Task: find the thickness of a film with (110) faces at which the mean nearest-neighbour distance of InBi (zinc blende) reaches 2.9534 Å within 0.0003 Å, using PBE calculations in Quantum ESPRESSO. The available settings are 4.8, 9.7, 14.5 and 19.3 Å, and no others.

A first run at 19.3 Å yields 2.9558 Å. Since the first run, at an end setting, already gave a value that is too high, only one side is left. Next: 9.7 Å, giving 2.9532 Å. The target of 2.9534 Å is met within the tolerance, and the search stops here.